There are 8 films that contain lead to choose from. We want one whose electron affinity is 3.399 eV, to within 0.010 eV. The electron affinity is calculated for each candidate in turn, with GPAW at the r2SCAN level. Structure relaxation was done separately, with PBEsol.

Earlier calculations cover the band gap of each candidate. The values are collected in this table.

| candidate | crystal structure | film | band gap (eV) |
|---|---|---|---|
| Ge3Pb2Te5(11-20) | – | 10 Å, Pb at the surface | 0.3 |
| PbSe(001) | rock salt | 15.4 Å | 0.9 |
| PbTe(001) | rock salt | 9.6 Å | 1.0 |
| Cd2Pb3Te5(100) | C2/m | 6.4 Å | 0.3 |
| PbF2(111) | fluorite | 6.8 Å | 4.8 |
| CdPbTe2(11-20) | R-3m | 4.4 Å | 1.3 |
| Pb2SeS(100) | Pmn2_1 | 8.6 Å | 1.3 |
| SnPb2TeSe2(100) | Immm | 4.3 Å | 0.7 |

For films that contain lead, earlier results link band gap and electron affinity. As the band gap rises, the electron affinity usually falls. The choice follows that link.

First up is PbSe(001), with an electron affinity of 3.623 eV. Since the value is too high, we look for a larger band gap. Pb2SeS(100) has 1.3 eV. It gives 3.404 eV. This crystal matches the target within the tolerance. The search is done.